Search for a target maximum zone-centre phonon frequency without LO shift among crystals that contain antimony

I was looking for one among 14 crystals that contain antimony with a maximum zone-centre phonon frequency without LO shift of 113.34 cm⁻¹, to within 20.00 cm⁻¹. Each candidate was calculated in turn in VASP 6.6.1 using PBE. For each candidate, the volume per atom from earlier calculations is shown in the table.

\begin{tabular}{lrr}
\hline
candidate & structure & volume per atom (Å³) \\
\hline
GaAlSb2 & P3m1 & 30.12 \\
In3SbAsP & Cm & 30.75 \\
Ga3Sb2P & I-4m2 & 26.74 \\
V6SnSb & Pm-3 & 15.14 \\
MnPtSb & half-Heusler & 20.14 \\
LaTiSbO6 & P312 & 13.94 \\
GaSb & zinc blende & 30.05 \\
Cs3Sb & Fm-3m & 51.07 \\
Al3InSb4 & R3m & 31.71 \\
K2TaSbO6 & Fm-3m & 12.99 \\
Ba3SbN & Pm-3m & 33.71 \\
Al2InSb2As & P3m1 & 29.93 \\
BaSrMg4Sb4 & P-3m1 & 31.92 \\
B2SbAs & P3m1 & 16.17 \\
\hline
\end{tabular}

I relied on a trend seen in earlier results for crystals that contain antimony: a larger volume per atom mostly came with a lower maximum zone-centre phonon frequency without LO shift. I started with Al3InSb4, which gave 312.23 cm⁻¹. Since the value was too high, I went for Ba3SbN, with a larger volume per atom of 33.71 Å³. It came out at 110.16 cm⁻¹. Since that was close enough to 113.34 cm⁻¹, this crystal was the one sought.